One of 10 iron-doped crystals that contain arsenic is wanted whose gap between filled and empty levels is 0.14 eV within 0.01 eV. The gap between filled and empty levels comes from r2SCAN runs in VASP 6.6.1, one crystal per run. Previous calculations provide the distance to the site's neighbours for each candidate, shown in the table.

| candidate | crystal structure | defect | mean distance to neighbours (Å) |
|---|---|---|---|
| In2AsP | P3m1 | Fe-doped, cell of 36 atoms | 2.411 |
| AlGaAsP | R3m | Fe-doped, cell of 28 atoms | 2.392 |
| Al3As2P | P3m1 | Fe-doped, cell of 24 atoms | 2.408 |
| AlGaIn2As4 | P-42m | Fe-doped, cell of 32 atoms | 2.445 |
| NaBeAs | P6_3/mmc | Fe-doped, cell of 24 atoms | 2.335 |
| GaAs | zinc blende | Fe-doped, cell of 32 atoms | 2.427 |
| Ga3In2As4P | R3m | Fe-doped, cell of 30 atoms | 2.444 |
| Al2Ga3As5 | R3m | Fe-doped, cell of 30 atoms | 2.431 |
| AlGa2As3 | P3m1 | Fe-doped, cell of 24 atoms | 2.432 |
| AlGa4As5 | R3m | Fe-doped, cell of 30 atoms | 2.428 |

The distance to the site's neighbours serves as a guide here, since earlier results for iron-doped crystals that contain arsenic show that a larger distance to the site's neighbours mostly comes with a smaller gap between filled and empty levels. The calculation for Fe-doped Ga3In2As4P, the first candidate, yields 0.09 eV. Since that is too low, Fe-doped AlGa2As3, with a smaller distance to the site's neighbours of 2.432 Å, is next. Result: 0.10 eV. A straight line through the last two results gives a target distance to the site's neighbours of about 2.384 Å. Fe-doped AlGaAsP, at 2.392 Å, is the closest one left and yields 0.47 eV. From the last two results, a linear estimate puts the target near a distance to the site's neighbours of 2.428 Å. The next candidate is therefore Fe-doped AlGa4As5, with 2.428 Å. It gives 0.14 eV. This is the crystal that was looked for. Total: four runs.